At what strain along [110] under uniaxial stress does the uniaxial stress of TaNb3B4 (Pm-3m) come to -2.7 GPa, within 0.6 GPa? To find out, calculations were run with PBEsol in the unnamed plane-wave code. Calculations are available only at the settings -1.6, -0.8, +0.8 and +1.6 %.

Starting at +1.6 %, the calculation produces 5.6 GPa.

It is established that more stretching needs more tensile stress. Since the value so far is too high, the search moved to -0.8 %, where the calculation gave -3.0 GPa.

That result is within the tolerance, and the search is complete after two runs.